At which share of Al replaced by Ge does the maximum gap near the Fermi level of Al2O3 (C2/m) come to 2.36 eV, within 0.08 eV? We answer this with PBE calculations in Quantum ESPRESSO. Calculations are available only at 0, 8.33, 12.5 and 25 %.

The first run, at 12.5 %, gives 2.19 eV.

A single run leaves the direction open, and the value is below the target. We therefore calculate at 25 % as well and obtain 1.61 eV.

Drawing a straight line through the last two results gives about 8.8 % for the target. At 8.33 %, the nearest setting available, the result is 2.40 eV.

The target of 2.36 eV is thus met within the tolerance, and the search stops here.